### The strain along [100] under uniaxial stress at which BaTiO3 (P4mm) reaches the wanted minimum direct gap

The minimum direct gap of BaTiO3 (P4mm) should come to 2.011 eV, within 0.009 eV. I searched for the strain along [100] under uniaxial stress that does this, using LDA in GPAW 26.7.0. We can only run it at -2, -1, 0, +1 and +2 %.

I began with a run at 0 %. It came out at 2.090 eV. That is too high. One run doesn't tell which way to go, so I ran a second one at -2 %. It gave 2.190 eV. A straight line through the last two runs reaches the target at about +1.6 %. The nearest available setting is +2 %. It gave 2.010 eV. This lies within the tolerance of the target. The search took three runs.